The ionisation energy of 11 sheets that contain zirconium is calculated one by one with LDA in CP2K until one comes within 0.09 eV of 5.88 eV.

Earlier calculations give the following mean nearest-neighbour distance for each of the candidates.

```
candidate          form  mean nearest-neighbour distance (Å)
Zr3Se2S4       2 layers                                2.547
Zr3Se4S2   single layer                                2.580
ZrNCl          3 layers                                2.306
ZrSnS4     single layer                                2.527
ZrBr2      single layer                                2.712
ZrSe2          2 layers                                2.657
ZrCl2      single layer                                2.572
ZrTiSn2S8  single layer                                2.442
ZrS3       single layer                                2.323
ZrI2       single layer                                2.895
ZrSeS      single layer                                2.569
```

Since earlier results for sheets that contain zirconium show that those with a larger mean nearest-neighbour distance mostly have a lower ionisation energy, the mean nearest-neighbour distance of each candidate offered a guide to where its ionisation energy would lie. The search starts with ZrSe2, which gives an ionisation energy of 5.63 eV. This is too low, so a crystal with a smaller mean nearest-neighbour distance is next: Zr3Se4S2, whose mean nearest-neighbour distance is 2.580 Å. It gives 5.83 eV. The crystal therefore meets the condition, and no further candidates need to be checked.